The objective is a volume per atom of 14.682 Å³ for Zn2CuAu (Heusler), to within 0.009 Å³, by adjusting the strain along [111] under uniaxial stress. Each run is a PBE calculation in SIESTA. Only the following settings can be evaluated: -2, -1, 0, +1 and +2 %.

The search begins at -1 %, which gives 14.607 Å³. With the result too low, the next setting is chosen on the side indicated by physics: stretching a crystal usually gives it more volume. The run at 0 % returns 14.657 Å³. The previous step moved toward the target without reaching it. A run further on, at +1 %, yields 14.679 Å³. The result is close enough to the target, and the search stops after three runs.